## Search over pressure for a prescribed lattice parameter c of Li2HfPbSe4 (Pmm2)

To identify the pressure giving a lattice parameter c of 8.238 Å (tolerance 0.020 Å) for Li2HfPbSe4 (Pmm2), we performed WC calculations in GPAW at several settings. Runs are available at 0, 1, 2 and 3 GPa and at no other settings.

A calculation at 0 GPa gives a value of 8.681 Å. Because pressure usually shortens the lattice parameters, a result that is too high points towards 1 GPa. The calculation at that setting gives 8.506 Å. From the last two runs, a linear estimate puts the target at approximately 2.5 GPa. At 3 GPa, the closest available setting, the value is 8.232 Å. With the target of 8.238 Å now matched within the tolerance, the search ends after three runs.